Calculations with r2SCAN+rVV10 in VASP 6.6.1 were used to find the pressure at which BN (P6_3/mmc) has an effective electron mass of 0.46 mₑ, within 0.01 mₑ. Calculations are restricted to the settings 0, 1.5, 3 and 4.5 GPa, and no others can be run.

The first run, at 1.5 GPa, gave 0.49 mₑ. Too high a value was obtained, and one run does not show which way to go. A second run at 3 GPa gave 0.46 mₑ. The target of 0.46 mₑ is met within the tolerance, so no further runs were needed.